# Identifying crystals of two elements with a target density

The aim is to identify, from 14 crystals of two elements, a crystal whose density equals 3.2 g/cm³ with a tolerance of 0.4 g/cm³. Candidates are calculated one after another with LDA in VASP.

The mean atomic mass, already known for every candidate, is listed below.

```
candidate	structure	mean atomic mass (u)
NbRu	CsCl type	97.0
SrMg	P-3m1	56.0
CsH	NiAs type	67.0
CoH	CsCl type	30.0
K2Pt	antifluorite	91.1
VO2	rutile	27.6
GeSn2	fluorite	103.3
BaSr	Cmmm	112.5
LaBi	WC type	173.9
Nb3Sb	Pm-3n	100.1
TaF3	ReO3 type	59.5
CaF2	fluorite	26.0
SiGe	wurtzite	50.4
TaBi	rock salt	195.0
```

The choice of candidates is guided by the observation, from earlier results for crystals of two elements, that a higher mean atomic mass tends to coincide with a higher density.

1. The first candidate, CoH, gives a density of 7.8 g/cm³.
2. Since the result lies above the target, the next candidate should have a lower mean atomic mass. The choice is CaF2 (26.0 u), giving 3.4 g/cm³.

As this matches the target within the tolerance, the crystal sought has been found and the search terminates.